## Workflow record: mean nearest-neighbour distance of PtTe2 (CdI2 type) controlled by biaxial strain in the (10-10) plane

For PtTe2 (CdI2 type), the biaxial strain in the (10-10) plane was sought at which the mean nearest-neighbour distance equalled 2.7228 Å to within 0.0006 Å. The runs used PBEsol in CP2K. The set of settings at which runs could be made was restricted to -1.5, -1, -0.5 and 0 %.

At 0 %, the first run gave 2.7265 Å. The current value was too high, and stretching a crystal usually moves its atoms apart. Accordingly, −1 % was chosen as the next setting. Its run gave 2.7187 Å. A straight line through the last two runs reached the target at about −0.47 %. The nearest setting available was −0.5 %, which gave 2.7226 Å. The tolerance was met at this point, and the search ended.